**Dependence of the effective electron mass of SiGeO4 (P2_1) on the pressure**

At what pressure does the effective electron mass of SiGeO4 (P2_1) come to 0.494 mₑ, within 0.005 mₑ? To find out, calculations were run with PBE in CP2K 2026.2. The crystal structures were relaxed beforehand with a different method, PBEsol. Calculations are available only at the settings 0, 3, 6 and 12 GPa.

At 0 GPa, the first calculation yields 0.565 mₑ. First run: extreme setting, value too high. Only the settings on one side remain, so 6 GPa comes next. Result: 0.491 mₑ. The result falls within the tolerance, which ends the search after two runs. Exactly 0.494 mₑ would correspond, by interpolation between the runs, to about 5.76 GPa.